At which pressure does the lattice parameter c of W3MoO12 (Pmm2) come to 3.88 Å, within 0.01 Å? Calculations with r2SCAN, carried out in VASP 6.6.1, are used to answer this. The settings for which runs can be made are limited to 0, 4, 8 and 12 GPa. Values between or beyond these cannot be calculated.

At 4 GPa, the first calculation yields 3.92 Å.
It is known that pressure usually shortens the lattice parameters. As the value so far is too high, the next setting lies on the side this indicates, and the run at 8 GPa gives 3.88 Å.
The target is thus met within the tolerance, and the search concludes after two runs.